Finding a crystal with a target volume per atom among crystals that contain lithium

This section identifies a crystal among 12 crystals that contain lithium whose volume per atom equals 10.67 Å³ within 0.60 Å³. Each candidate is calculated in turn with WC in SIESTA. All candidates come with a known mean atomic mass, given in the following table.

```
candidate           mean atomic mass (u)
LiPd (WC type)                        57
Cs2LiInCl6 (Fm-3m)                    60
LiCu4Bi2P (P4/mmm)                    89
Li3AlGa2O6 (C2/m)                     24
Li2NbBiO6 (R-3)                       41
LiPd2Sb (Heusler)                     85
Li2PtCl6 (Fm-3m)                      47
LiAg2Br3 (Cmmm)                       77
LiO (Pnma)                            11
SrLi4N2 (I4_1/amd)                    20
RbLiCu2Te2 (P-3m1)                    79
Li2AlAg (F-43m)                       37
```

Among crystals that contain lithium, earlier results indicate that the mean atomic mass and the volume per atom mostly rise together, with a higher mean atomic mass pointing to a larger volume per atom. This guides the search.

RbLiCu2Te2 comes first, with a calculated volume per atom of 23.76 Å³. A lower mean atomic mass should lower the result, so we calculate Li3AlGa2O6, with 24 u, and find 8.76 Å³. A linear estimate from the last two results places the target near a mean atomic mass of 31 u. The nearest remaining candidate, Li2AlAg with 37 u, yields 15.30 Å³. After three runs, we close the search without a suitable crystal. To meet the target of 10.67 Å³, the crystal needs a mean atomic mass between 24 u and 37 u according to the data and the search rule. No remaining candidate falls in this interval, and Li3AlGa2O6 comes closest at 8.76 Å³.